At what biaxial strain in the (110) plane does the volume per atom of NiSi2 (fluorite) come to 13.269 Å³, within 0.020 Å³? This is answered by calculations with r2SCAN, carried out in VASP. The settings covered by the runs are 0, +0.75, +1.5 and +2.25 %. No other settings can be checked with this data.

The first run, at +2.25 %, gives 13.347 Å³. We know that stretching a crystal usually gives it more volume. With the value so far too high, the next run is placed at +1.5 %. It gives 13.225 Å³. No available setting gives a result close enough to 13.269 Å³. The target lies between the results of two neighbouring settings, +1.5 % and +2.25 %, and neither is within the tolerance. +1.5 % comes closest, with 13.225 Å³. On a straight line between the two results, the target falls at about +1.77 %.